**Search over the biaxial strain in the (0001) plane for a target mean nearest-neighbour distance of Ga2In2Se3S (P3m1)**

Calculations with PBE+D3(BJ) in the unnamed plane-wave code are used to find the biaxial strain in the (0001) plane at which Ga2In2Se3S (P3m1) has a mean nearest-neighbour distance of 2.580 Å, to within 0.002 Å. Calculations are available for 0, +1.5, +3 and +4.5 % only.

Starting at +1.5 %, a value of 2.552 Å is obtained. It is known that stretching a crystal usually moves its atoms apart. As the current value is too low, +4.5 % is run next and gives 2.581 Å. With this, the tolerance is satisfied. In total, two runs were made. Interpolation between the runs places exactly 2.580 Å at about +4.40 %.